**Finding the strain along [001] under uniaxial stress at which MnFeNi5Pt (Immm) reaches a target volume per atom**

The volume per atom of MnFeNi5Pt (Immm) is to be brought to 11.41 Å³, within 0.01 Å³. The required strain along [001] under uniaxial stress is found by runs with PBEsol, done in VASP. Runs are possible only at -1, 0, +1 and +2 %.

At 0 %, a first value of 11.45 Å³ is obtained.
-1 % is chosen next. The reason is that the current value is too high and stretching a crystal usually gives it more volume. The run at -1 % gives 11.41 Å³.
The tolerance is met, so no further runs are needed.